Uniaxial strain along y as a means to set the volume per atom of Pd (fcc)

At which uniaxial strain along y does the volume per atom of Pd (fcc) reach 14.12 Å³, within 0.05 Å³? We answer this with PBEsol calculations in the unnamed code. Calculations are available only at -2.96, 0, +0.81, +1.16 and +3.65 %.

The run at 0 % returns 14.55 Å³. With the value too high, the next step follows from physics: stretching a crystal usually gives it more volume. Hence -2.96 %, giving 14.15 Å³. This is within tolerance of the target, and no further runs are needed.